## Target lattice parameter a of PtSi2 (Pnnm) and the corresponding share of Pt replaced by Pd

For PtSi2 (Pnnm), the share of Pt replaced by Pd that brings the lattice parameter a to 5.6548 Å within 0.0070 Å was sought through calculations with r2SCAN in VASP. Runs are restricted to the settings 0, 25, 50, 75 and 100 %.

A first run was made at 50 % and gave 5.6839 Å. The result exceeds the target. Since one run cannot indicate the direction, a further run was made at 25 %, which yielded 5.6546 Å. As this falls within the tolerance, no further settings were examined. By interpolation between the runs, a value of exactly 5.6548 Å would be reached at about 25.2 %.